### Indium-doped crystals: looking for a given substitution energy

The task is to find which of 10 indium-doped crystals has a substitution energy of -0.89 eV, within 0.20 eV. We calculate the substitution energy for one candidate at a time with PBE+D3(BJ) in VASP. Here are the changes in volume per atom of the candidates, all from earlier calculations.

| candidate | crystal structure | defect | change in volume (%) |
|---|---|---|---|
| Hf2SnTe6 | P-3m1 | In-doped, cell of 36 atoms | -0.346 |
| SnO | P4/nmm | In-doped, cell of 32 atoms | -1.080 |
| MgAl2SiO6 | P-3m1 | In-doped, cell of 40 atoms | 0.742 |
| TiMoSe2S2 | P-6m2 | In-doped, cell of 24 atoms | 2.444 |
| CdCl2 | R-3m | In-doped, cell of 36 atoms | 1.018 |
| ZrSnTeSe3 | P3m1 | In-doped, cell of 24 atoms | -1.111 |
| TiPb2S6 | P-3m1 | In-doped, cell of 36 atoms | -2.353 |
| TiNbSn2S8 | P3m1 | In-doped, cell of 36 atoms | -0.529 |
| TiMoSeS3 | P3m1 | In-doped, cell of 24 atoms | 2.482 |
| TiSnTe4 | P3m1 | In-doped, cell of 24 atoms | -0.474 |

The choice is guided by what earlier results show for indium-doped crystals: where the change in volume per atom is larger, the substitution energy is mostly higher as well.

The first candidate is In-doped Hf2SnTe6, and its substitution energy comes out as -0.03 eV. Since the result is too high, the next candidate should have a smaller change in volume per atom. We take In-doped SnO (-1.080 %) and get 0.44 eV. The result for In-doped SnO breaks the rule of thumb, a reminder that the change in volume per atom is not the only factor. The search continues. We are above the target. The next crystal, In-doped TiPb2S6, has a smaller change in volume per atom (-2.353 %) and gives -0.76 eV. Its value is close enough to -0.89 eV, which makes it the crystal we wanted. The search took three runs.